Selection of a crystal with a given ionisation energy from a set of films that contain gallium

An ionisation energy of 5.6 eV, within 0.1 eV, is sought among 16 films that contain gallium. For this purpose, the candidates are calculated individually with VASP at the PBEsol level.

The following table lists the mean nearest-neighbour distance of the candidates as determined in earlier calculations.

```
candidate            crystal structure    film  mean nearest-neighbour distance (Å)
Li3Al2GaO6(100)                   C2/m   8.7 Å                                1.868
Al2Ga2InSb5(11-20)                 R3m   8.8 Å                                2.668
Al4GaAs5(100)                     Imm2   6.0 Å                                2.446
GaTlTe2(101)                    I4/mcm  10.5 Å                                2.757
Al2GaInS6(010)                      Cm   5.5 Å                                2.252
Al3Ga2P5(010)                       Cm   5.8 Å                                2.338
GaIn2As2N(100)                    Imm2   7.7 Å                                2.175
Al3Ga2Sb5(11-20)                   R3m   4.3 Å                                2.617
AlGaO3(10-11)                      R-3   4.0 Å                                1.833
GaInP2(110)                      I-42d   8.0 Å                                2.382
Al3Ga2Sb2As3(11-20)                R3m   4.2 Å                                2.471
Al2Ga2SiO8(001)                   C2/m  14.9 Å                                1.800
Ga2O3(100)                        C2/m  17.9 Å                                1.867
GaIn2As3(100)                    I-4m2   4.2 Å                                2.507
AlGa5P6(010)                        Cm  17.3 Å                                2.341
Ga3In2As5(11-20)                   R3m   4.1 Å                                2.458
```

Among films that contain gallium, earlier results indicate that the ionisation energy is mostly lower where the mean nearest-neighbour distance is larger. This trend was used in selecting candidates.

For Al2GaInS6(010), the first candidate, the ionisation energy is calculated to be 6.1 eV. As the value exceeds the target, a candidate with a larger mean nearest-neighbour distance is chosen, namely Al3Ga2Sb2As3(11-20) (2.471 Å), which yields 5.3 eV. A straight line through the last two results places the target at a mean nearest-neighbour distance of about 2.389 Å. Of the remaining candidates, GaInP2(110) (2.382 Å) comes closest and gives 5.3 eV. A crystal with a smaller mean nearest-neighbour distance is required because the result lies below the target. Al3Ga2P5(010), with a mean nearest-neighbour distance of 2.338 Å, is calculated next and gives 5.6 eV. As this value lies within the tolerance of the target, the search among the crystals was concluded with this candidate.